### Finding the biaxial strain in the (010) plane that gives Nb3AsP2 (Cm) a chosen volume per atom

We want the biaxial strain in the (010) plane at which Nb3AsP2 (Cm) has a volume per atom of 16.64 Å³, give or take 0.03 Å³, and find it with r2SCAN in VASP. Only the settings -1, 0, +1 and +2 % are available for runs.

At 0 %, the first value obtained is 16.47 Å³. The value so far is too low. Since stretching a crystal usually gives it more volume, the next run moves to +1 %, which gives 16.66 Å³. The result lies within the tolerance, which ends the search after two runs.